At which biaxial strain in the (001) plane does the mean nearest-neighbour distance of MgZnSi2N4 (Pc) come to 1.8369 Å, within 0.0007 Å? Calculations with PBE in VASP are used to answer this. Only the following settings can be computed: -1, 0, +1 and +2 %.

The initial run is at +2 %. It gives 1.8413 Å. The last result is too high. Given that stretching a crystal usually moves its atoms apart, the search moves to +1 %. This setting yields 1.8368 Å. With this result the target of 1.8369 Å is met within the tolerance, after two runs in total. The exact target of 1.8369 Å lies at about +1.02 % when interpolated between the runs.